Selecting from crystals that contain silver by density

Calculations with PBE in VASP were made, one candidate at a time, to find which of 10 crystals that contain silver reached a density of 8.597 g/cm³, within 0.200 g/cm³. The following table lists the known mean atomic mass of each candidate.

| candidate | structure | mean atomic mass (u) |
|---|---|---|
| Mn3Ag | Cu3Au type | 68.17 |
| AgB2 | P6/mmm | 43.16 |
| K2In2Ag3 | P-6m2 | 90.21 |
| AgAs | rock salt | 91.40 |
| AgCl | R3m | 71.66 |
| CuAgS2 | P3m1 | 58.88 |
| RbCo3Ag | Pm-3m | 74.03 |
| AgRu3Si | Pm-3m | 87.83 |
| ZnAg2 | I4/mmm | 93.71 |
| Ag2Au | cubic Laves | 137.57 |

Among crystals that contain silver, earlier results had shown that a higher mean atomic mass was mostly accompanied by a higher density. I used this to choose the next candidate.

For the first candidate, CuAgS2, the calculation gave a density of 4.860 g/cm³. The value fell short of the target, and ZnAg2, whose mean atomic mass of 93.71 u was higher, was calculated next. It gave 9.322 g/cm³. The last two results, joined by a straight line, pointed to a mean atomic mass of about 88.05 u. The nearest remaining candidate, AgRu3Si with 87.83 u, gave 8.554 g/cm³. With this result the crystal being looked for had been found, after three runs.